For TaReSi4 (C2/m), the question was at which thickness of a film with (100) faces its surface energy would equal 1.718 J/m², within 0.001 J/m². It was answered with PET-MAD-S 1.6 calculations run in UPET. The settings open to the runs were limited to 4, 7.9, 11.9 and 15.8 Å.

At 15.8 Å, the first result was 1.710 J/m². The value from the first run, made at the edge of the available settings, was too low. This left settings on one side only. 7.9 Å came next and gave 1.718 J/m². That value was close enough to 1.718 J/m², and the search stopped there, having taken two runs.